The search looks for the biaxial strain in the (010) plane that brings the strain normal to the plane of V2WMoS8 (Pmm2) to 0.690 % within 0.080 %, using PBE+D3(BJ) calculations in GPAW 26.7.0. Only the settings -3, -1.5, +1.5 and +3 % are available for runs.

The first run, at +1.5 %, gives −0.774 %.

The value is too low, and a crystal that is stretched in a plane usually gets thinner across it. The next setting is therefore −3 %, with a result of 0.850 %.

The target is bracketed by −3 % and +1.5 %. A run at −1.5 %, in between, gives 0.468 %.

The results for −3 % and −1.5 % bracket 0.690 %, and no setting lies between them. Both miss the tolerance. −3 % is the closer, at 0.850 %. A straight line through the two results crosses the target at about −2.4 %.